The search described below seeks the share of Ga replaced by In at which AlGaAsP (R3m) has a lattice parameter b of 3.94 Å, within 0.01 Å, with every run done with PBEsol in VASP. Runs are available at 0, 33.3, 66.7 and 100 % and at no other settings, which means the setting in question can only be one of these.

Starting at 100 %, the calculation gives 4.09 Å. With the first run placed at an extreme setting and its result too high, the remaining choices all lay on one side of it. The search therefore continued with 66.7 %, and the result there was 4.04 Å. From a straight line through the last two runs, the target should be reached at about 0 %. The next run is therefore made at 0 %, the nearest setting available, and gives 3.93 Å. Since the value is within the tolerance, the search ends at this run, having used three runs in total.

Each run mentioned above appears in the table that follows, listed in the sequence in which it was made.

\begin{tabular}{lr}
\hline
share replaced (\%) & b (Å) \\
\hline
100 & 4.09 \\
66.7 & 4.04 \\
0 & 3.93 \\
\hline
\end{tabular}